The aim is a lattice parameter c of 12.054 Å for SrHfCuO4 (I4mm), within 0.020 Å, and the setting to vary is the pressure. Each run is a PBEsol calculation in VASP 6.6.1. For this question I work with the settings 0, 2.5, 5, 7.5 and 10 GPa only, because those are the ones at which a run can be done.

My first calculation is at 2.5 GPa. It gives 11.945 Å.

So far the result is too low, and I know that pressure usually shortens the lattice parameters. That points me to 0 GPa. It gives 12.048 Å. The result lies within the tolerance of the target, so I am done after two runs.